The aim is to find the share of Sn replaced by Si at which Ge11Sn5 (Pm) has a lattice parameter a of 6.94 Å, within 0.02 Å. Each run is an LDA calculation in CP2K 2026.2. The available settings are 0, 40, 60, 80 and 100 %, and no others can be run.

The first run, at 0 %, gives 7.17 Å.

The result of the first run, taken at an end of the available settings, is too high. This leaves the settings on one side only. With 60 %, the calculation gives 6.93 Å.

This result is close enough to the target, so no further run is needed.